Goal: a maximum gap near the Fermi level of 0.95 eV, with a tolerance of 0.10 eV. Candidates: 9 point defects in crystals that contain aluminium. Method: PBE in VASP, one crystal per run. Known from earlier calculations, the distance to the site's neighbours values of the candidates are as follows.

\begin{tabular}{lrrr}
\hline
candidate & crystal structure & defect & mean distance to neighbours (Å) \\
\hline
AlGa2InO6 & R3 & Pb-doped, cell of 40 atoms & 2.34 \\
AlInSbP & R3m & Ge-doped, cell of 28 atoms & 2.59 \\
AlBAs2 & R3m & Ge-doped, cell of 28 atoms & 2.57 \\
AlGaCu2S4 & I-4 & Hg-doped, cell of 32 atoms & 2.53 \\
Al2O3 & R-3 & 6.25\% Ge & 2.07 \\
ScAlN2 & R-3m & O-doped, cell of 28 atoms & 2.21 \\
ScAl3N4 & Cm & Hf-doped, cell of 32 atoms & 2.07 \\
Al4GaSb5 & R3m & Zn-doped, cell of 40 atoms & 2.66 \\
Al3SbAs2 & P3m1 & 8.33\% Be & 2.34 \\
\hline
\end{tabular}

For point defects in crystals that contain aluminium, a larger distance to the site's neighbours has mostly come with a smaller maximum gap near the Fermi level in earlier results, and the choice uses this.

1. Starting with Al3SbAs2 with 8.33% Be gives 0.79 eV.
2. The last result is below the target, so the search moves to a smaller distance to the site's neighbours. O-doped ScAlN2, with 2.21 Å, gives 0.94 eV.

This is the crystal that was looked for.